## A crystal among crystals of three elements with the target band gap

To find which of 8 crystals of three elements has a band gap within 0.04 eV of 2.16 eV, I calculated the candidates in turn with PBEsol+U, using SIESTA 5.4.2.

Here are the candidates with their mean atomic mass, which I had beforehand:

```
candidate  structure  mean atomic mass (u)
ZrSiO4        P2_1/c                    31
MgZrO3          P4mm                    33
MgTiO3          P4mm                    24
TiSi3O8          R3m                    22
NaCoF4          Cmmm                    26
Hf2N2O        I4/mmm                    80
MgHfO3          P4mm                    50
CrNiO4          Pnma                    29
```

From what we already know about crystals of three elements, a smaller band gap usually comes with a higher mean atomic mass. That guided the next pick.

1. The first candidate was CrNiO4. Its band gap is 2.04 eV.
2. Too low. Next I took NaCoF4, whose mean atomic mass is lower (26 u), and got 2.16 eV.

So this one fits, and I did not need to look further.